Our task is to find the pressure at which BeS (zinc blende) has a mean nearest-neighbour distance of 2.105 Å, within 0.004 Å. We shall do this by running revPBE calculations in Quantum ESPRESSO. Only the following settings are available for the runs: 0, 3, 6, 9 and 12 GPa.

The first run, at 6 GPa, gives 2.084 Å. With the value currently too low, we can use the fact that pressure usually brings the atoms closer together. This points us to 3 GPa, which gives 2.104 Å. That is close enough. The answer is 3 GPa, giving 2.104 Å, found in two runs.